The aim here is to find which of 9 crystals of the CsCl type has an elastic constant C44 of 44.2 GPa within 0.7 GPa, calculating the elastic constant C44 with LDA in GPAW for one candidate at a time. The following table gathers the mean nearest-neighbour distance of the candidates, taken from earlier calculations.

| candidate | mean nearest-neighbour distance (Å) |
|---|---|
| CdAu | 2.8433 |
| YZn | 3.0060 |
| GaAg | 2.7613 |
| GaRu | 2.5720 |
| LiIn | 2.8501 |
| LaIn | 3.3344 |
| ZnAu | 2.6857 |
| CaIn | 3.2335 |
| RuGe | 2.5786 |

Earlier results for crystals of the CsCl type show that those with a larger mean nearest-neighbour distance mostly have a lower elastic constant C44, and this guided the choice of candidates.

The first calculation, for YZn, gives an elastic constant C44 of 48.1 GPa. To bring the value down, the search moves to a larger mean nearest-neighbour distance and takes CaIn (3.2335 Å), which gives 44.3 GPa. The value is close enough to 44.2 GPa to identify this crystal as the one sought, after two runs.